# A crystal with a set density, sought among crystals that contain silicon

A search is made among 9 crystals that contain silicon for a density of 5.1 g/cm³, within 0.2 g/cm³. One candidate at a time is calculated, with PBE in SIESTA.

For guidance, the already known mean atomic mass of every candidate is tabulated below.

\begin{tabular}{lrr}
\hline
candidate & structure & mean atomic mass (u) \\
\hline
W2Si3Ge & Aem2 & 87.43 \\
Ni2AuPtSi2 & P3m1 & 94.27 \\
LaAg3Si2 & P6/mmm & 86.45 \\
VSiSnC & P3m1 & 52.44 \\
WMoSi4 & Cmme & 65.36 \\
FeRuSi4 & R-3m & 44.88 \\
Si3Ge8Sn2Pb & Cm & 79.28 \\
Ti2TaNbSi4 & Pmmm & 60.24 \\
Sc2Ga2SiO8 & C2/m & 29.65 \\
\hline
\end{tabular}

Earlier results for crystals that contain silicon show that those with a higher mean atomic mass mostly have a higher density. This was used to guide the choice. A first calculation, for WMoSi4, gives 7.9 g/cm³. The value lies above the target. A lower mean atomic mass is therefore sought, and FeRuSi4, at 44.88 u, gives 5.2 g/cm³. This crystal meets the target. The search was completed in two runs.